## Search among crystals of space group P-6 that contain phosphorus for a target formation energy

Calculations with PBEsol in Quantum ESPRESSO were run on 11 crystals of space group P-6 that contain phosphorus, one at a time, to find one whose formation energy reached -0.6250 eV/atom within 0.0300 eV/atom.

Before the runs, the mean atomic mass of all candidates was available, as follows.

```
candidate    mean atomic mass (u)
Si3Ge3P8                    39.28
Mn3Pd3AsP2                  68.99
Ca3Hg3AsP2                  95.43
Mn3Co3AsP2                  53.16
Hf3Ru3BiAsP                128.17
TaNbP2                      83.95
Si3Sn3P8                    49.16
Al3As8P3                    55.23
Si3Pb3P8                    68.12
Mn3Ni3AsP2                  53.08
Ta2NbP3                     91.29
```

Earlier results for crystals of space group P-6 that contain phosphorus showed that those with a higher mean atomic mass mostly had a lower formation energy. This guided the choice of candidates. Started with Hf3Ru3BiAsP, which gave -0.6675 eV/atom. Below target, so the search went to Ca3Hg3AsP2, whose mean atomic mass of 95.43 u is lower. Result: -0.6344 eV/atom. The value fell within the tolerance, so the search ended with this crystal.